# Tuning the isotopically pure lattice thermal conductivity at 300 K of GaAs (zinc blende) through the pressure

The aim is to find the pressure at which the isotopically pure lattice thermal conductivity at 300 K of GaAs (zinc blende) reaches 40.1 W/(m K), within 0.2 W/(m K). Calculations with PBEsol in VASP 6.6.1 are used to answer this. At settings other than 0, 0.5, 1, 1.5 and 2 GPa, no runs could be done.

We start at 0.5 GPa, which gives 39.5 W/(m K). The value is too low. Since a single run does not show the direction, a second run follows at 1.5 GPa, giving 41.4 W/(m K). From a straight line through the last two runs, the target should be reached near 0.82 GPa. The run at 1 GPa, the nearest available setting, gives 40.5 W/(m K). The target of 40.1 W/(m K) lies between the results for 0.5 GPa and 1 GPa, which are neighbours among the available settings. Neither result is within the tolerance, so the search found no matching setting. The nearest is 1 GPa at 40.5 W/(m K), and linear interpolation puts the target at about 0.80 GPa.